This search looks for the biaxial strain in the (10-10) plane at which the minimum optical phonon frequency of Al2SbAs (P3m1) hits 40.7 cm⁻¹ to within 0.6 cm⁻¹, using PBEsol as implemented in VASP. Calculations can be done at -3.6, -2.4, -1.2 and 0 %, and at no other setting.

Our first setting is 0 %. It gives 51.8 cm⁻¹. The first run sat at one end of the available range and came out too high, so only settings on one side remain. The next run uses −1.2 % and gives 47.2 cm⁻¹. A linear estimate from the last two runs points to about −2.9 %. We run at the closest available setting, −2.4 %, and get 41.1 cm⁻¹. That meets the target of 40.7 cm⁻¹ within the tolerance, so no further runs are needed.